We search for the share of Ga replaced by Al that brings the lattice parameter c of Ga2InN3 (Cm) to 7.85 Å within 0.01 Å, using PET-OMat-S+D3(BJ) in UPET. The setup permits calculations at 0, 25, 50, 75 and 100 % and at no other settings.

Starting at 100 %, the result is 7.78 Å. The first run takes the outermost setting and undershoots the target. With settings available on one side only, 50 % comes next and produces 7.85 Å. That result meets the tolerance, and the search ends after two runs.